**Which pressure brings the volume per atom of Ni3B (Pnma) to a set value**

The task is to find the pressure at which the volume per atom of Ni3B (Pnma) reaches 9.15 Å³, within 0.02 Å³. We answer it with PET-OMat-S calculations in UPET. Calculations are available only at 0, 3, 6 and 12 GPa, so the answer has to be chosen from among these settings.

The first run, at 0 GPa, gives 9.38 Å³. We know that pressure lowers the volume per atom. With the value so far too high, this tells us to continue with 3 GPa, and that run yields 9.27 Å³. The linear estimate from the last two runs is about 6.3 GPa, so the next run is at the nearest available setting, 6 GPa. It gives 9.16 Å³. The result agrees with 9.15 Å³ to within the tolerance, and no further runs are needed.

In order of execution, the runs just described are summarised below.

| pressure (GPa) | volume per atom (Å³) |
|---|---|
| 0 | 9.38 |
| 3 | 9.27 |
| 6 | 9.16 |